This search looks for the biaxial strain in the (0001) plane that gives CdCl2 (R-3m) a volume per atom of 23.60 Å³, within 0.03 Å³. Each run is a calculation with LDA in CP2K. The calculations could be run only at -1.5, -0.75, 0, +0.75 and +1.5 %.

The first run, at 0 %, gives 23.44 Å³.

The value stands too low at this point. Because stretching a crystal usually gives it more volume, the right move is clear. The search goes to +0.75 %. There it finds 23.60 Å³.

The value falls within the tolerance. With two runs, the search is complete.